## SiGe (zinc blende): minimum direct gap against thickness of a hydrogen-capped film with (110) faces

Which thickness of a hydrogen-capped film with (110) faces brings the minimum direct gap of SiGe (zinc blende) to 1.79 eV? We accept results within 0.03 eV. Each run is done with VASP at the r2SCAN level. Runs are only possible at 5.9, 7.9, 9.8 and 11.8 Å.

The search begins at 11.8 Å, with a result of 1.22 eV. The opening run used one end of the settings. Its value is below what we want. Only the settings on one side can help now. With 9.8 Å, the result is 1.31 eV. Right direction, too short a step. A run at 7.9 Å gives 1.48 eV. We moved in the right direction but fell short. So we go on to 5.9 Å. The result is 1.78 eV. This value is close enough to the target of 1.79 eV. The search took four runs.